One at a time, 14 crystals that contain sulfur are examined with LDA in PySCF 2.15.1 to find a crystal whose effective electron mass comes to 0.601 mₑ, within 0.010 mₑ. The atomic positions and cell shapes come from a prior relaxation at the PBE+D3(BJ) level. For each candidate, the minimum direct gap is already known from previous calculations:

| candidate | structure | minimum direct gap (eV) |
|---|---|---|
| HfS3 | P2_1/m | 1.0 |
| WMo3S8 | P-6m2 | 1.5 |
| SnS2 | P6_3mc | 1.3 |
| Sn2SeS3 | P-3m1 | 1.1 |
| WMoS4 | P-6m2 | 1.5 |
| Sn3Se2S4 | Cm | 0.7 |
| BiSbTe2S | R3m | 0.5 |
| As4Se3S3 | Cm | 0.8 |
| MoS2 | R3m | 1.8 |
| WSeS | P-3m1 | 1.8 |
| Mo4Se3S5 | P3m1 | 0.8 |
| HfPtSe2S2 | Pm | 0.6 |
| Al4Se3S | P3m1 | 1.9 |
| WMoSe2S2 | P3m1 | 1.4 |

For crystals that contain sulfur, earlier work suggests a general tendency: where the minimum direct gap is larger, the effective electron mass is mostly larger as well. The search makes use of this.

The first calculation, for Sn3Se2S4, yields 0.315 mₑ. The result falls short of the target, and the search turns to a larger minimum direct gap. The choice is WMoS4, at 1.5 eV, which yields 0.539 mₑ. With the value below the target, MoS2 is chosen for its larger minimum direct gap of 1.8 eV. Its result is 0.598 mₑ. This crystal fulfils the requirement, and no further candidates need to be examined.